We search for the pressure that brings the transverse speed of sound of Be (hcp) to 9.25 km/s ± 0.01 km/s. All runs use PBEsol in VASP. Runs are possible only at 0, 1.5, 3, 4.5 and 6 GPa.

First run: 6 GPa, giving 9.28 km/s. The first run used a setting at one end of the range. Its result was too high. Only settings on one side remain, so the next run uses 4.5 GPa. It gives 9.25 km/s. This lies within the tolerance. The search stops here, after two runs.